**Single layers: selection by ionisation energy**

Search across 11 single layers. Target ionisation energy: 6.199 eV ± 0.100 eV. Each candidate is run with HSE06 in VASP 6.6.1. All structures were relaxed with rev-vdW-DF2 before these calculations.

For each candidate, band gap is already known from earlier calculations:

| candidate | band gap (eV) |
|---|---|
| BP | 1.38 |
| ZnBi2Te4 | 0.97 |
| PbSb2Te4 | 1.17 |
| CrCl3 | 4.03 |
| GeTe | 0.53 |
| Ti2Tl2AsPSe10 | 1.75 |
| Sn2TeSe | 0.68 |
| Ge2TeSe | 0.91 |
| Pb2TeSe | 1.34 |
| WS2 | 2.36 |
| CoIrCl6 | 2.59 |

Earlier results for single layers show that a larger band gap mostly comes with a higher ionisation energy. This guides the choice of candidate.

1. Run 1, GeTe: 4.972 eV.
2. Result too low. Next candidate BP, band gap 1.38 eV, larger than before. Result 5.420 eV.
3. Line through the last two results: band gap ≈ 2.86 eV. Nearest candidate left is CoIrCl6 at 2.59 eV. It gives 7.430 eV.
4. Straight-line estimate for band gap: 1.85 eV. Of the remaining crystals, Ti2Tl2AsPSe10 (1.75 eV) comes closest. Result 6.163 eV.

Target met. This crystal ends the search after four runs.